The question is which of 16 crystals of space group I4/mmm that contain sulfur comes within 0.020 Å of a mean nearest-neighbour distance of 2.682 Å. Calculations with PET-OMAD-S in UPET check one candidate at a time. The following list shows the mean atomic mass, known for all candidates.

```json
[
  {"candidate": "Ba3Y2S6", "mean atomic mass (u)": 71.1},
  {"candidate": "Ba3Lu2S6", "mean atomic mass (u)": 86.8},
  {"candidate": "ZnCd3Se2S2", "mean atomic mass (u)": 78.1},
  {"candidate": "Nb2S5", "mean atomic mass (u)": 49.4},
  {"candidate": "V2S5", "mean atomic mass (u)": 37.5},
  {"candidate": "ZnBe3Se2S2", "mean atomic mass (u)": 39.3},
  {"candidate": "Ta2S5", "mean atomic mass (u)": 74.6},
  {"candidate": "Ba2ZrS4", "mean atomic mass (u)": 70.6},
  {"candidate": "Zn3Te2S", "mean atomic mass (u)": 80.6},
  {"candidate": "SnPb2SeS2", "mean atomic mass (u)": 112.7},
  {"candidate": "Ge3Te2S", "mean atomic mass (u)": 84.2},
  {"candidate": "MgGe2SeS2", "mean atomic mass (u)": 52.1},
  {"candidate": "MgPb2SeS2", "mean atomic mass (u)": 97.0},
  {"candidate": "Bi2SO2", "mean atomic mass (u)": 96.4},
  {"candidate": "Ba3La2S6", "mean atomic mass (u)": 80.2},
  {"candidate": "CdPb2SeS2", "mean atomic mass (u)": 111.7}
]
```

Earlier results on crystals of space group I4/mmm that contain sulfur guide the selection. Where the mean atomic mass is higher, the mean nearest-neighbour distance is mostly larger as well.

The search begins with Nb2S5, whose mean nearest-neighbour distance is 2.320 Å.

The value is too low. Next comes Ba3Lu2S6, with a higher mean atomic mass of 86.8 u, and it gives 2.670 Å.

This crystal meets the target of 2.682 Å. The search ends after two runs.